This page records a search for the biaxial strain in its plane that brings the film height of MoSe2 (single layer) to 3.341 Å (tolerance 0.005 Å), using PBEsol in Quantum ESPRESSO 7.5. The only settings available for runs are -2, -1, 0, +1 and +2 %.

First run: 0 %, result 3.327 Å. The value is below the target. To see which direction raises it, I ran -2 % next and got 3.376 Å. Drawing a straight line through the last two results puts the target near -0.6 %. So next is -1 %, giving 3.351 Å. Between -1 % and 0 % there is no further setting to try, and neither result is close enough to 3.341 Å. The nearer of the two is -1 %, at 3.351 Å. If the result changed linearly between them, the target would be reached near -0.6 %.

The table below lists every run from this page in the order they were done.

```
strain (%)	height (Å)
0	3.327
-2	3.376
-1	3.351
```